The biaxial strain in the (0001) plane at which TiSi2C3 (P3m1) attains a given c-axis lattice thermal conductivity at 300 K

At what biaxial strain in the (0001) plane does the c-axis lattice thermal conductivity at 300 K of TiSi2C3 (P3m1) come to 53.5 W/(m K), within 0.3 W/(m K)? This is settled by calculations with PET-OMat-S in UPET 0.3.1. Runs could be performed at -1.5, -0.75, 0, +0.75 and +1.5 % and at no other settings.

The first run, at 0 %, gives 52.8 W/(m K).

This is too low, and a single run does not show which way to go, so a second run is made at +1.5 %. It gives 54.6 W/(m K).

A linear estimate from the last two runs puts the target near +0.58 %. The closest setting available is +0.75 %, which gives 54.1 W/(m K).

The search ends without a match. The settings 0 % and +0.75 % are neighbours whose results bracket the target of 53.5 W/(m K), though both miss the tolerance. The closest result is that of +0.75 %, at 54.1 W/(m K), and a linear estimate puts the target at about +0.40 %.